**Tuning the density of LaAlGe (I4_1md) by means of the biaxial strain in the (001) plane**

Target: a density of 5.699 g/cm³ for LaAlGe (I4_1md), within 0.010 g/cm³. The setting varied is biaxial strain in the (001) plane, and each run is carried out with PBEsol in the unnamed plane-wave code. No intermediate settings are available, as runs are limited to 0, +1.2, +2.4 and +3.6 %.

Starting at 0 % gives a value of 5.787 g/cm³.

Because stretching a crystal usually lowers its density and the current value is too high, the workflow selects +2.4 % as the next setting. It returns 5.598 g/cm³.

The last two runs, joined by a straight line, point to about +1.1 %. Running at the nearest available setting, +1.2 %, gives 5.692 g/cm³.

This meets the target of 5.699 g/cm³ within the tolerance, which concludes the search.